For NiCu5Sn2 (Amm2), which pressure gives a density of 9.489 g/cm³, within 0.030 g/cm³? I find out by running PBEsol calculations in VASP. I can only run the calculations at 0, 2.5, 5, 7.5 and 10 GPa, so the answer must be picked from these settings.

The first calculation is at 0 GPa. It gives 9.384 g/cm³.

With the value too low, I look at what we know: pressure raises the density. This points me to 2.5 GPa, and that run gives 9.550 g/cm³. I have to stop without a setting that fits. 0 GPa and 2.5 GPa sit next to each other and bracket 9.489 g/cm³, but each result is outside the tolerance. Of the two, 2.5 GPa comes closest at 9.550 g/cm³. On a straight line between them, the target would be met at about 1.6 GPa.